### Determination of the strain along [001] under uniaxial stress required for a target band gap in LaTiAlSnO6 (F-43m)

The strain along [001] under uniaxial stress at which the band gap of LaTiAlSnO6 (F-43m) reaches 1.81 eV, within 0.02 eV, was determined from PBEsol calculations performed with GPAW. The available settings are restricted to -3.6, -2.4, -1.2 and 0 %.

At 0 %, a value of 1.97 eV was obtained. The first run sat at the edge of the available settings and exceeded the target. The search therefore moved inward to -2.4 %, where the result was 1.74 eV. A straight line through the last two runs reaches the target at about -1.7 %. The nearest available setting, -1.2 %, gave 1.86 eV. The target of 1.81 eV falls between the results obtained with -2.4 % and -1.2 %, which are neighbouring settings, yet neither result lies within the tolerance. The nearer value, 1.86 eV, corresponds to -1.2 %. An estimate of approximately -1.7 % is obtained by linear interpolation.